For GaInSe2 (C2/m) I look for the number of layers that brings the band gap to 1.721 eV, give or take 0.020 eV, using HSE06@PBE in GPAW 26.7.0. The structures were relaxed beforehand with PBE+D3(BJ), not with the method used here. The settings available to me are 1, 2, 3 and 4 layers, and no others.

At 1 layer the first run gives 1.999 eV. My first run was at one end of the range of settings, and its value came out too high. That leaves only settings on one side, so I ran 3 layers next. It gives 1.570 eV. Since the target falls between 1 layer and 3 layers, the next run is at 2 layers, which gives 1.720 eV. That is inside the tolerance, and I need no further runs.